Finding the share of Ge replaced by Sn that gives Si11Ge3C2 (Cm) a specified lattice parameter c

At which share of Ge replaced by Sn does the lattice parameter c of Si11Ge3C2 (Cm) come to 6.53 Å, within 0.01 Å? Calculations with PBEsol, carried out in GPAW, are used to answer this. Calculations can be carried out only at the following settings: 0, 33.3, 66.7 and 100 %.

The search begins at 100 %, where the result is 6.64 Å. The first run, at the extreme setting, gave a value that was too high, which leaves only one direction open. The run at 66.7 % comes next and yields 6.55 Å. The last step went in the right direction but not far enough, so the next run is made further on, at 33.3 %. It gives 6.48 Å. The search ends without a setting that reaches 6.53 Å within the tolerance. Between the neighbouring settings 33.3 % and 66.7 % the target is crossed, but neither result is close enough. Of the two, 66.7 % comes closest with 6.55 Å. Interpolating linearly gives about 57 %.

All of the runs discussed above appear in the following table, in chronological order.

| share replaced (%) | c (Å) |
|---|---|
| 100 | 6.64 |
| 66.7 | 6.55 |
| 33.3 | 6.48 |